### A target change in volume per atom among indium-doped crystals that contain nitrogen

Target: a change in volume per atom of 2.040 %, within 0.100 %, among 11 indium-doped crystals that contain nitrogen. Each candidate is calculated in turn using PBE in VASP.

Below is the distance to the site's neighbours of each candidate, taken from earlier calculations.

```
candidate  crystal structure                      defect  mean distance to neighbours (Å)
AlCuSi2N4                I-4  In-doped, cell of 32 atoms                             2.12
Ge2SiN4                I-42d  In-doped, cell of 28 atoms                             2.09
Nb2MoCN2               P-6m2  In-doped, cell of 24 atoms                             2.31
Ge3N4                  Fd-3m  In-doped, cell of 28 atoms                             2.09
Si3N4                  I-43d  In-doped, cell of 28 atoms                             2.08
LiSi2N3               Cmc2_1  In-doped, cell of 36 atoms                             2.08
AlN              zinc blende  In-doped, cell of 54 atoms                             2.11
SiGeN2O                   Cm  In-doped, cell of 30 atoms                             2.07
MoN                 P6_3/mmc  In-doped, cell of 32 atoms                             2.37
Si2GeN4                   Cc  In-doped, cell of 28 atoms                             2.07
Ti2AlN              P6_3/mmc  In-doped, cell of 32 atoms                             2.95
```

Earlier results suggest that, within indium-doped crystals that contain nitrogen, the change in volume per atom is mostly smaller where the distance to the site's neighbours is larger. This informs the next choice. The first candidate is In-doped Ge2SiN4, with a change in volume per atom of 4.905 %. Too high, so the search moves to a larger distance to the site's neighbours and takes In-doped MoN, with 2.37 Å. The result is 2.004 %. Close enough to 2.040 %, so this crystal is the one looked for.